Selection among silver-doped crystals by substitution energy

The task is to find which of 11 silver-doped crystals has a substitution energy of 6.4 eV, within 0.2 eV. The substitution energy is calculated for one candidate at a time with SevenNet-l3i5 in SevenNet 0.13.0. For each candidate, the distance to the site's neighbours from earlier calculations is given in the following table.

```
candidate  crystal structure                      defect  mean distance to neighbours (Å)
MgTa2O6             P4_2/mnm  Ag-doped, cell of 36 atoms                             2.27
SrPdPtAs2               Cmme  Ag-doped, cell of 30 atoms                             2.70
PdSe2                   Pa-3  Ag-doped, cell of 24 atoms                             2.79
Mg3Zn5O8                P3m1  Ag-doped, cell of 48 atoms                             2.30
MgB2                  P6/mmm  Ag-doped, cell of 72 atoms                             2.54
Lu2MgS4               spinel  Ag-doped, cell of 28 atoms                             2.55
NaLiAl2O4               C2/m  Ag-doped, cell of 32 atoms                             2.37
Zr2Au                 I4/mmm  Ag-doped, cell of 27 atoms                             3.12
LiCl               rock salt  Ag-doped, cell of 54 atoms                             2.70
Al2Ir                 P4/mmm  Ag-doped, cell of 24 atoms                             2.66
Si3GeO8                   C2  Ag-doped, cell of 24 atoms                             1.99
```

Earlier results for silver-doped crystals show that those with a larger distance to the site's neighbours mostly have a lower substitution energy. This guides the choice of candidates.

Ag-doped NaLiAl2O4 is calculated first. Its substitution energy is 3.6 eV.

This is below the target, so a crystal with a smaller distance to the site's neighbours is taken next: Ag-doped Si3GeO8, with a distance to the site's neighbours of 1.99 Å. It gives 10.9 eV.

A linear estimate from the last two results puts the target near a distance to the site's neighbours of 2.22 Å. The nearest remaining candidate is Ag-doped MgTa2O6 (2.27 Å), which yields 6.4 eV.

The result agrees with the target of 6.4 eV within the tolerance, and this crystal is therefore the one that was sought.